### Progress report: searching crystals of three elements for a chosen band gap

Which of the 10 crystals of three elements reaches a band gap of 4.57 eV, within 0.10 eV? We answer this by calculating candidates one at a time with PBEsol+D3 in SIESTA.

Earlier calculations already give the formation energy for every candidate. These values are collected here.

```
candidate     structure  formation energy (eV/atom)
K3ZnH5           I4/mcm                       -0.37
In4Se3S             R3m                       -0.55
Rb3BrCl2          P-3m1                       -2.25
LiHgAs     half-Heusler                       -0.39
ZnSnSe2             R3m                       -0.34
In3Se2S              Cm                       -0.56
Al3As2P           I-4m2                       -0.48
In2SbAs            P3m1                       -0.12
Sb4Te3Se3          C2/m                       -0.19
GaInSb2            P3m1                       -0.06
```

Earlier results for crystals of three elements show that those with a higher formation energy mostly have a smaller band gap. We use this to guide the choice of candidates.

A first run for In4Se3S yields 0.31 eV.

The target lies higher, so we went to a crystal with a lower formation energy: Rb3BrCl2, at -2.25 eV/atom, which gives 4.54 eV.

With this value inside the tolerance, the search is complete and this crystal is the answer.